# Search for a target mean nearest-neighbour distance among crystals of three elements

The aim is a crystal among 15 crystals of three elements whose mean nearest-neighbour distance is 2.8289 Å, within 0.0300 Å. The mean nearest-neighbour distance is obtained with MACE-MPA-0 in MACE 0.3.16 for one candidate after another.

The table lists the known mean atomic mass of every candidate.

```
candidate                  mean atomic mass (u)
Al2In3P5 (Imm2)                            55.3
GeSn2C2 (R3m)                              66.8
VWGe4 (P4/mmm)                             87.6
CaTiO3 (cubic perovskite)                  27.2
NiPdGe (P4/nmm)                            79.2
MnCuP (P-62m)                              49.8
TiNbSe4 (Cmmm)                             76.1
VMnB4 (Pmmm)                               24.9
TaCuS3 (Pnma)                              68.1
Zr5Se3S (Cm)                               80.6
NbAl2Ga (I-4m2)                            54.1
Co3Cu2Pd (P3m1)                            68.4
LiGaO2 (P4_12_12)                          27.2
GeSnSb2 (R3m)                             108.7
Al4NiHg (R-3m)                             61.2
```

Earlier results for crystals of three elements show that those with a higher mean atomic mass mostly have a larger mean nearest-neighbour distance. This trend guided the choice of candidates. A first calculation for VMnB4 yields 1.8914 Å. The target lies above this value, so GeSnSb2, at a higher mean atomic mass of 108.7 u, is calculated next: 2.8136 Å. This is the crystal that was looked for, and the search ends.